### The minimum direct gap of TaNbN2 (Imm2) as a function of the biaxial strain in the (001) plane

The aim of this part is to find the biaxial strain in the (001) plane at which the minimum direct gap of TaNbN2 (Imm2) reaches 1.099 eV, to within 0.020 eV, using HSE06@PBE calculations in GPAW. These calculations start from crystal structures which had been relaxed with PBEsol beforehand. Only the settings -1.5, 0, +1.5 and +3 % were available for the runs.

A first run was made at 0 % and gave 1.229 eV. This is too high, and one run alone does not show which way to go, so a second run was made at +1.5 %, which gives 1.098 eV. This is close enough to the target of 1.099 eV, so the search ended after two runs.